Calculations with PW91 in SIESTA 5.4.2 are used to find at which biaxial strain in the (100) plane the mean nearest-neighbour distance of KMgAs (P4/nmm) equals 2.971 Å, within 0.004 Å. Calculations are available only at -3, -1.5, 0, +1.5 and +3 %.

A first run at 0 % yields 2.999 Å. So far the value is too high. It is known that stretching a crystal usually moves its atoms apart, and this points to -1.5 % as the next setting. The calculation there gives 2.969 Å. That is close enough to the target of 2.971 Å, and the search stops here.